The aim is to find the pressure that gives TiTaAl2 (Pmmm) a mean nearest-neighbour distance of 2.7611 Å, within 0.0030 Å. This is worked out with a series of calculations using SevenNet-0 in SevenNet. The possible settings are 0, 1.5, 3 and 6 GPa. Runs at other values are not an option.

We start at 0 GPa and get 2.7869 Å. The value so far is too high. Since pressure usually brings the atoms closer together, the next setting to try is 3 GPa, which gives 2.7597 Å. That is close enough, and the search ends.